Si3Ge3N8 (Imm2): finding the biaxial strain in the (001) plane that gives a chosen minimum direct gap

At what biaxial strain in the (001) plane does the minimum direct gap of Si3Ge3N8 (Imm2) reach 2.130 eV, within 0.008 eV? Calculations with PBE in VASP 6.6.1 answer this question. Runs are possible at -2, -1, 0, +1 and +2 % and at no other setting.

The first run, at 0 %, gives 2.103 eV. The first result is too low. A second run at −2 % is needed to see the trend, and it gives 2.168 eV.

By a linear estimate, the target lies at about −0.8 %. The closest setting we can use is −1 %, which gives 2.134 eV. This value is close enough to the target of 2.130 eV. No further run is needed.

For reference, the next table records every run in this section. The rows follow the order in which the runs were made.

| strain (%) | minimum direct gap (eV) |
|---|---|
| 0 | 2.103 |
| −2 | 2.168 |
| −1 | 2.134 |